We searched among 12 crystals of two elements for one with a density of 6.594 g/cm³, within 0.300 g/cm³, calculating the density with PBE+D3(BJ) in CP2K for one candidate at a time. As a guide to the search, the table below lists the mean atomic mass of each candidate, which is already known.

```
candidate	structure	mean atomic mass (u)
CaSi	Cmcm	34
GaSb	zinc blende	96
BP	R-3m	21
In2Au	antifluorite	142
CuAu2	P-3m1	152
InSn	P4/mmm	117
Ga13C2	R-3m	62
HgBr	I4_1/amd	140
Ag2Pb	P6/mmm	141
NaH	rock salt	12
In3Te4	R-3m	122
SrAl4	I4/mmm	39
```

Since earlier results for crystals of two elements show that a higher density is mostly found where the mean atomic mass is higher, the search was directed accordingly.

We began with SrAl4, for which the calculation yields 3.010 g/cm³. As the value lies below the target, the search continued with GaSb, which has a higher mean atomic mass of 96 u and gives 5.468 g/cm³. A straight line through the last two results puts the target at a mean atomic mass of about 122 u. Of the candidates left, In3Te4 comes nearest, with 122 u. It gives 6.628 g/cm³. With agreement within the tolerance, this crystal is the one sought, found after three runs.